The target is a lattice parameter c of 31.055 Å for InB3As2N2 (R3m), with a tolerance of 0.040 Å. Runs with LDA in CP2K 2026.2 are made at different values of the pressure until it is met. The accessible settings are limited to 0, 4, 8, 12 and 16 GPa.

At 0 GPa, the first calculation gives 31.754 Å. The value so far is too high. It is known that pressure usually shortens the lattice parameters. The next run therefore uses 4 GPa, which gives 31.544 Å. A straight line through the last two runs reaches the target at about 13.3 GPa. The nearest available setting is 12 GPa, which gives 31.195 Å. A linear estimate from the last two results points to about 15.2 GPa. The closest setting that can be used is 16 GPa. It yields 31.047 Å. This lies within the tolerance of the target, and the search ends.